At which biaxial strain in the (001) plane does the mean nearest-neighbour distance of YScIn2N4 (Pm) reach 2.286 Å, within 0.002 Å? I ran PBEsol calculations in VASP to find out. The settings we could run are -1.5, 0, +1.5 and +3 %. Nothing in between was computed.

First run at 0 %: 2.299 Å. The value so far is too high. Since stretching a crystal usually moves its atoms apart, the next run goes to -1.5 %, which gives 2.285 Å. That meets the target of 2.286 Å within the tolerance. The search is finished.